To find the share of Ag replaced by In that gives LiAg3 (Cu3Au type) a density of 6.745 g/cm³ (within 0.080 g/cm³), I ran the unnamed code with PBEsol at several settings. Keep in mind that the settings are limited to 0, 66.7, 83.3 and 100 %.

First I tried 100 %. The result was 6.525 g/cm³.

My first run was at an end of the range. The value came out too low. That leaves settings on one side only, so I moved to 66.7 %. It gives 7.380 g/cm³.

The target sits between what 66.7 % and 100 % gave. A run at 83.3 %, between them, gave 6.942 g/cm³.

Neither 83.3 % nor 100 % is within the tolerance, though 6.745 g/cm³ lies between their results. They are neighbours, so nothing is left to try. The nearer one is 83.3 %, at 6.942 g/cm³. A linear estimate gives about 91 %.

Here are all the runs, in the order I made them.

```
share replaced (%)  density (g/cm³)
100                           6.525
66.7                          7.380
83.3                          6.942
```